In this exercise we look for the share of As replaced by Sb at which AlInAsP (Pm) has a lattice parameter c of 7.361 Å, within 0.010 Å. The calculations are done with PBEsol in VASP. The setting cannot be varied freely here, because results can be obtained at 0, 25, 50, 75 and 100 % and at no other values.

At 75 %, the starting point, the result is 7.279 Å.

Because the value is too low and one point fixes no direction, we take a second point at 100 %, where we find 7.354 Å. The result is within the tolerance of the target, so we stop here, having made two runs.